Which of 12 crystals of space group I-4 has a band gap of 3.739 eV, within 0.200 eV, is examined here with r2SCAN in VASP, the band gap being calculated for one candidate at a time. The crystal structures had previously been relaxed with PBEsol. Known values of the mean atomic mass for the candidates are collected in the following table.

```json
[
  {"candidate": "GaInTe5", "mean atomic mass (u)": 118},
  {"candidate": "LiZnPTe4", "mean atomic mass (u)": 88},
  {"candidate": "LiGeBO4", "mean atomic mass (u)": 22},
  {"candidate": "HfSi5N8", "mean atomic mass (u)": 31},
  {"candidate": "Na2SbPN4", "mean atomic mass (u)": 32},
  {"candidate": "Zr2HfSnO8", "mean atomic mass (u)": 51},
  {"candidate": "Zr2TiSiO8", "mean atomic mass (u)": 32},
  {"candidate": "GaCu2BTe4", "mean atomic mass (u)": 90},
  {"candidate": "LiGePO4", "mean atomic mass (u)": 25},
  {"candidate": "ZrHfSiGeO8", "mean atomic mass (u)": 42},
  {"candidate": "Ca2WMoO8", "mean atomic mass (u)": 41},
  {"candidate": "HfTiGe2O8", "mean atomic mass (u)": 42}
]
```

Earlier results for crystals of space group I-4 show that those with a higher mean atomic mass mostly have a smaller band gap. This trend was used to guide the choice of candidates. Calculation of LiZnPTe4 as the first candidate yields 0.624 eV. The result lies below the target. Accordingly, LiGePO4, whose mean atomic mass of 25 u is lower, is calculated next and gives 3.294 eV. This result is too low, so a crystal with a lower mean atomic mass is taken next: LiGeBO4, with a mean atomic mass of 22 u. It gives 5.411 eV. No further crystal was identified. From the results obtained so far and the rule used to guide the search, the desired crystal is expected to have a mean atomic mass between 22 u and 25 u, yet none of the remaining candidates falls in this interval. The closest value was found for LiGePO4, at 3.294 eV.